Which of 13 crystals of space group C2/m that contain oxygen has a shear modulus of 55.97 GPa within 3.00 GPa? Candidates are calculated one after the other with PET-OMAD-S in UPET. Values of volume per atom for each candidate, from earlier calculations, are listed below.

| candidate | volume per atom (Å³) |
|---|---|
| Al2O3 | 9.44 |
| ScGa2Cu3O6 | 11.45 |
| AlGa2Cu3O6 | 10.58 |
| NaLi2Co3O6 | 8.45 |
| Sc2GaCu3O6 | 12.02 |
| InCu3Rh2O6 | 12.20 |
| Co2PtSnO4 | 10.76 |
| Co2PdPtO4 | 10.06 |
| Ta3WO8 | 11.49 |
| Ca2Nb2O7 | 15.84 |
| Y2Si2O7 | 12.96 |
| Sc2Si2O7 | 11.48 |
| MgTa2O6 | 12.34 |

Earlier results for crystals of space group C2/m that contain oxygen show that those with a larger volume per atom mostly have a lower shear modulus. This guides the choice of candidates.

1. The first candidate is NaLi2Co3O6. Its shear modulus comes out as 94.89 GPa.
2. The result exceeds the target. The next candidate has a larger volume per atom: ScGa2Cu3O6 (11.45 Å³), which gives 53.91 GPa.

This is the required crystal. The search is complete after two runs.